**Share of Al replaced by Ga required for a chosen volume per atom in Al2O3 (C2/m)**

At what share of Al replaced by Ga does the volume per atom of Al2O3 (C2/m) reach 10.5 Å³, within 0.1 Å³? We answer this with revPBE+D3 calculations in SIESTA. Only 0, 25, 50, 75 and 100 % can be used as settings for the runs.

The run at 50 % comes out at 10.1 Å³. This falls short of the target. To find the direction, a second run at 100 % was needed, and it gives 10.9 Å³. The last two points, joined by a straight line, meet the target at about 75 %. We used 75 %, the nearest setting, which gives 10.5 Å³. That meets the tolerance, and the search finishes after three runs.